We want to find, among 10 crystals that contain vanadium, a crystal whose elastic constant C11 is 208 GPa, allowing 10 GPa. The elastic constant C11 is calculated for one candidate after another with PET-OMat-S in UPET 0.3.1.

Before choosing, we list the volume per atom of each candidate, which earlier calculations have already provided.

| candidate | structure | volume per atom (Å³) |
|---|---|---|
| V3MoC2 | P-3m1 | 11.36 |
| TaVMoC2 | R3m | 11.56 |
| ScVAs2 | R-3m | 18.17 |
| Li2VSbO6 | P4/m | 10.68 |
| CaV2C2 | P4mm | 16.05 |
| NbV | CsCl type | 15.95 |
| Hf2Nb2VN5 | I4/mmm | 10.96 |
| TiVMnCu | P4mm | 13.11 |
| V3Ga2Co3N2 | P-4m2 | 11.37 |
| TiV2 | cubic Laves | 15.00 |

For crystals that contain vanadium, earlier results suggest that where the volume per atom is larger, the elastic constant C11 is mostly lower. That points us toward the next candidate.

1. For ScVAs2, the first candidate, the elastic constant C11 is 142 GPa.
2. Too low. The next candidate, CaV2C2, has a smaller volume per atom of 16.05 Å³ and gives 211 GPa.

The search is complete after two runs, since this crystal meets the requirement.